Runs with PBEsol in VASP are used to pin down the biaxial strain in the (110) plane at which the in-plane stress of Sr2TiNbO6 (P4/mmm) equals -3.51 GPa, to within 0.60 GPa. We can run at -1.6, -0.8, +0.8 and +1.6 % and at no other settings.

First run at +1.6 %: 5.93 GPa. Because more stretching needs more tensile stress, and the current value is too high, +0.8 % is the setting to try next. It gives 3.09 GPa. A straight line through the last two runs reaches the target at about -1.06 %. The nearest setting available is -0.8 %, which gives -3.38 GPa. This meets the target of -3.51 GPa to within the tolerance, and the search ends.